### The maximum zone-centre phonon frequency without LO shift of crystals of four elements: a screening for a specified value

This search aims to identify, among 13 crystals of four elements, one whose maximum zone-centre phonon frequency without LO shift equals 326 cm⁻¹ within 30 cm⁻¹. The maximum zone-centre phonon frequency without LO shift of each candidate is computed individually with SevenNet-0+D3(BJ) in SevenNet.

The bulk modulus of each candidate is known from earlier calculations and is listed below.

| candidate | structure | bulk modulus (GPa) |
|---|---|---|
| Sc2SiGeO7 | Cm | 140 |
| SiGeSn2O8 | Pm | 222 |
| ScAlGaN3 | Cc | 175 |
| LuScSi2O7 | C2 | 149 |
| KLaTi2O6 | Amm2 | 147 |
| Al4Te2SeS | P3m1 | 34 |
| LuTlAsCl | R3m | 36 |
| Cd4Si3GeN8 | P1 | 176 |
| Ga4SbAsP2 | Pmm2 | 70 |
| Ga8Te3Se3S2 | Cm | 27 |
| Ba2TaAlO6 | P4/mmm | 155 |
| Li6LaYBi4 | P2/m | 43 |
| Al2InAs2P | Cm | 73 |

Earlier results show a trend for crystals of four elements: those with a higher bulk modulus mostly have a higher maximum zone-centre phonon frequency without LO shift. Candidates are chosen with this in mind. Beginning with LuTlAsCl, the calculation yields a maximum zone-centre phonon frequency without LO shift of 199 cm⁻¹. Since the value falls short of the target, the next candidate should have a higher bulk modulus. The calculation for Ga4SbAsP2, whose bulk modulus is 70 GPa, gives 332 cm⁻¹. This lies within the tolerance, and the crystal is accordingly the one being looked for.